# Which of the crystals of space group I-4m2 has the wanted longitudinal speed of sound

Goal: a longitudinal speed of sound of 3.38 km/s, within 0.10 km/s. Candidates: 12 crystals of space group I-4m2. Method: LDA in SIESTA, one candidate per run.

We already have the mean nearest-neighbour distance of each candidate from earlier calculations. They are listed below.

| candidate | mean nearest-neighbour distance (Å) |
|---|---|
| SiGeSn2O8 | 1.7604 |
| Al3As2P | 2.4073 |
| Mg3Te2Se | 2.6809 |
| Ga3As2P | 2.3996 |
| AlIn2Sb2P | 2.6153 |
| Al2InAs3 | 2.4771 |
| Hg3Te2Se | 2.7274 |
| In3As2P | 2.5859 |
| MgScS2I | 2.5252 |
| Cd3Te2Se | 2.7063 |
| CdHgSeS | 2.5507 |
| Al2CuAsSe2 | 2.4016 |

The rule for crystals of space group I-4m2 is simple. A larger mean nearest-neighbour distance mostly comes with a lower longitudinal speed of sound. So mean nearest-neighbour distance guides the search.

We begin with Al2InAs3 and get 5.15 km/s.

The result is above the target. We pick a crystal with a larger mean nearest-neighbour distance. This is Hg3Te2Se, at 2.7274 Å. It gives 3.03 km/s.

Linear estimate for the mean nearest-neighbour distance: about 2.6861 Å. Nearest remaining candidate: Mg3Te2Se, with 2.6809 Å. Result: 4.03 km/s.

This is too high, so we need a larger mean nearest-neighbour distance. Cd3Te2Se has 2.7063 Å. Its result is 3.45 km/s.

This crystal matches the target. The search ends.